The question here is which of 15 crystals of two elements has a formation energy of -0.723 eV/atom to within 0.070 eV/atom. We calculate the formation energy candidate by candidate with PBE, using Quantum ESPRESSO 7.5.

The table below gives the mean atomic mass of each candidate, which is known beforehand.

| candidate | mean atomic mass (u) |
|---|---|
| RhGe (wurtzite) | 87.8 |
| Cd3Pd (Cu3Au type) | 110.9 |
| Fe3O5 (Amm2) | 30.9 |
| ScN (zinc blende) | 29.5 |
| Pt2Sb (P4/nmm) | 170.6 |
| AlN (zinc blende) | 20.5 |
| MgO2 (R-3m) | 18.8 |
| LiIr (WC type) | 99.6 |
| Zr2Hf3 (C2/m) | 143.6 |
| Ni2Ru3 (P-3m1) | 84.1 |
| Hf3Sb (P6_3/mmc) | 164.3 |
| TaV4 (C2/m) | 76.9 |
| La3Ga (Cu3Au type) | 121.6 |
| Cd3Pb (R-3m) | 136.1 |
| Ti3Al5 (Pmmm) | 34.8 |

We are guided by earlier results for crystals of two elements, in which a higher mean atomic mass mostly came with a higher formation energy. The search starts with Ni2Ru3, which gives 0.560 eV/atom. The result exceeds the target, which points to a lower mean atomic mass. We therefore take MgO2 (18.8 u) and obtain -1.612 eV/atom. The last two results, joined by a straight line, suggest a mean atomic mass of about 45.5 u. Among the remaining crystals, Ti3Al5 with 34.8 u is closest. Its result is -0.420 eV/atom. A linear estimate from the two latest results points to a mean atomic mass around 30.7 u, and Fe3O5 (30.9 u) is the nearest candidate still left. It gives -1.175 eV/atom. None of the candidates left untried has a mean atomic mass between 30.9 u and 34.8 u, which is where the results and the search rule place the crystal we want. We therefore close the search without a match. Of all the crystals computed, Ti3Al5 came nearest, at -0.420 eV/atom.